### Screening crystals with the rutile structure for a wanted lattice parameter c

The aim is to find which of 10 crystals with the rutile structure has a lattice parameter c of 2.9451 Å, within 0.0300 Å. The lattice parameter c is calculated for one candidate at a time with rSCAN in VASP 6.6.1.

The candidates and their known mean atomic masses are listed in the table.

```
candidate  mean atomic mass (u)
TiO2                         27
MgF2                         21
IrS2                         85
ZrO2                         41
IrSe2                       117
SnO2                         50
GeO2                         35
SiO2                         20
IrO2                         75
HfO2                         70
```

The choice was guided by earlier results for crystals with the rutile structure, among which those with a higher mean atomic mass mostly also have a larger lattice parameter c. We start with ZrO2, which gives a lattice parameter c of 3.2551 Å. Since the value is too high, the next candidate is SiO2, with a lower mean atomic mass of 20 u. Its result is 2.6692 Å. A straight line through the last two results puts the target at a mean atomic mass of about 30 u. Of the remaining candidates, TiO2 comes nearest (27 u), and it gives 2.9577 Å. This crystal meets the target within the tolerance, which ended the search after three runs.